### Selecting crystals of three elements by formation energy

This entry seeks, among 10 crystals of three elements, one with a formation energy of -1.50 eV/atom, within 0.08 eV/atom. The formation energy is calculated for one candidate at a time with SevenNet-l3i5 in SevenNet 0.13.0.

Earlier calculations give the mean nearest-neighbour distance of each candidate, as listed below.

| candidate | mean nearest-neighbour distance (Å) |
|---|---|
| Co4SiGe3 (Cm) | 2.3764 |
| GaInTe2 (P4/mmm) | 3.0705 |
| Ag3AuSn4 (Cmce) | 2.8627 |
| Hf2CN (Cm) | 2.2723 |
| HfTiCl6 (Fm-3m) | 2.4585 |
| VCrN2 (P4/mmm) | 2.0416 |
| CdAl2O4 (spinel) | 1.9851 |
| Ga2Fe3Co3 (R-3m) | 2.4397 |
| HfGeO3 (cubic perovskite) | 2.2138 |
| Ga4AsP3 (P-43m) | 2.3961 |

Earlier results for crystals of three elements show that those with a larger mean nearest-neighbour distance mostly have a higher formation energy. This guides the choice among the candidates. Starting with CdAl2O4 gives -2.44 eV/atom. The value is below the target. A candidate with a larger mean nearest-neighbour distance, Co4SiGe3 at 2.3764 Å, gives -0.32 eV/atom. Linear estimate: a mean nearest-neighbour distance near 2.1586 Å. The closest remaining candidate is HfGeO3, at 2.2138 Å, with a result of -2.13 eV/atom. From a linear estimate the target lies near a mean nearest-neighbour distance of 2.2704 Å. Among the candidates left, Hf2CN at 2.2723 Å is closest. It returns -1.46 eV/atom. With this result, the crystal sought has been found, and the search stops after four runs.